Picking one of the crystals of space group Cc by its electronic permittivity

We go through 8 crystals of space group Cc one at a time, computing the electronic permittivity with PBEsol in the unnamed plane-wave code, until one lands within 0.03 of 4.90.

Below, the table gives each candidate with its band gap from earlier calculations.

| candidate | band gap (eV) |
|---|---|
| ThPbI2Br4 | 2.75 |
| HfSi3Ge2N8 | 2.96 |
| Si3GeSn2N8 | 1.97 |
| Si3Ge3N8 | 3.23 |
| ThPbI5Br | 2.32 |
| ZrSi3Ge2N8 | 2.90 |
| Si3Ge2SnN8 | 2.71 |
| Si3Sn3N8 | 1.42 |

The choice follows a trend from earlier results: in crystals of space group Cc, the band gap and electronic permittivity mostly move in opposite directions, so a larger band gap points to a lower electronic permittivity.

1. Si3Sn3N8 goes first, with an electronic permittivity of 5.46.
2. Too high. We pick Si3Ge2SnN8 with a larger band gap of 2.71 eV and obtain 4.90.

That matches 4.90, and the search ends with this crystal after two runs.